The search described below seeks the strain along [001] under uniaxial stress at which TlBr (rock salt) has a band gap of 1.75 eV, within 0.01 eV, with every run done with LDA in Elk. The crystal structures used here had been relaxed beforehand with PBEsol. Runs are available at -1.2, 0, +1.2 and +2.4 % and at no other settings, which means the setting in question can only be one of these.

Starting at +2.4 %, the calculation gives 1.81 eV.
The first run sat at one end of the available settings, and its value came out too high. That left settings on one side only, so the search moved to +1.2 %, which gave 1.79 eV.
A linear estimate from the last two results places the target near -1.2 %. The closest setting available is -1.2 %, where the value is 1.72 eV.
Drawing a straight line through the two most recent points puts the target at roughly -0.2 %, and the run at 0 %, the nearest available setting, yields 1.75 eV.
This satisfies the tolerance, and the search is complete.